The search is for one of 9 films that contain selenium with a minimum direct gap of 1.7 eV, give or take 0.1 eV. Each candidate is calculated in turn with PBE in the unnamed code. The table below collects the mean nearest-neighbour distance of each candidate, taken from earlier calculations.

```
candidate           crystal structure    film  mean nearest-neighbour distance (Å)
Cd5Te4Se(010)                     R3m   9.3 Å                               2.7607
Nb2Se3(010)                    P2_1/m   5.2 Å                               2.5344
Mg5TeSe3S(100)                   Imm2   6.4 Å                               2.5320
BiSbSe3(100)                     Pnma  11.6 Å                               2.7189
ZnCd2Se2S(100)                  I-4m2   4.2 Å                               2.4475
BeCdTeSe(11-20)                  P3m1  10.4 Å                               2.3673
Cd5Se2S3(010)                      Cm   8.5 Å                               2.5338
ZnCd3Te2Se2(11-20)               P3m1   8.9 Å                               2.6283
Cd2HgTe2Se(010)                  Imm2   6.9 Å                               2.7423
```

Earlier results for films that contain selenium offer a useful guide: those with a larger mean nearest-neighbour distance mostly have a smaller minimum direct gap.

Our first calculation, for Cd2HgTe2Se(010), gives 1.1 eV.

The result is below the target, so we turn to a crystal with a smaller mean nearest-neighbour distance, namely ZnCd3Te2Se2(11-20) (2.6283 Å), which gives 1.5 eV.

A straight line through the last two results puts the target at a mean nearest-neighbour distance of about 2.5713 Å. Of the crystals left, Nb2Se3(010) comes closest, at 2.5344 Å, and it gives 0.3 eV.

Contrary to the rule of thumb, Nb2Se3(010) takes us further from the target. The mean nearest-neighbour distance is clearly not the whole story, but the search continues. Since the value falls short, we look for a smaller mean nearest-neighbour distance and choose BeCdTeSe(11-20), with 2.3673 Å. Its result is 1.7 eV.

This is the crystal we were looking for.